To find out which biaxial strain in the (001) plane brought the mean nearest-neighbour distance of ZrHfO4 (Pc) to 2.0293 Å (within 0.0020 Å), I did a series of calculations in UPET 0.3.1 with PET-MAD-S 1.6. Runs were possible at -4.5, -3, -1.5 and 0 % and at no other settings.

At 0 %, the first result was 2.0668 Å. Since stretching a crystal usually moves its atoms apart and the current value was too high, the next run went to -1.5 %. That run gave 2.0556 Å. The last two runs, joined by a straight line, pointed to about -5.0 %. The closest setting I could use was -4.5 %, and it gave 2.0283 Å. With that run inside the tolerance, the search was complete after three runs.